Going through crystals of space group R3m to match a mean nearest-neighbour distance

The goal is to find, among 11 crystals of space group R3m, one with a mean nearest-neighbour distance of 2.708 Å to within 0.020 Å. We compute the mean nearest-neighbour distance candidate by candidate, using PET-OMat-S in UPET. Here is the mean atomic mass of each candidate, which is already known:

| candidate | mean atomic mass (u) |
|---|---|
| Si8PbC | 44 |
| Au2IBr | 150 |
| CoNiSi3Ge | 46 |
| CoNiSi2Ge2 | 53 |
| GeSnTeS | 88 |
| Al7As3P4 | 38 |
| AlGaIn2Sb4 | 102 |
| Al3GaSb4 | 80 |
| TiTaAl3Ni3 | 61 |
| TiCrSiC | 35 |
| Si3Ge7 | 59 |

Because earlier results for crystals of space group R3m show a higher mean atomic mass mostly paired with a larger mean nearest-neighbour distance, the mean atomic mass guides which candidate to try. Starting with CoNiSi3Ge, we get a mean nearest-neighbour distance of 2.333 Å. Below the target. Next is GeSnTeS, whose mean atomic mass is higher at 88 u, giving 2.797 Å. A linear estimate from the last two results suggests a mean atomic mass of roughly 80 u. The nearest remaining candidate is Al3GaSb4, with 80 u, and it gives 2.694 Å. That matches 2.708 Å, so the search ends here after three runs.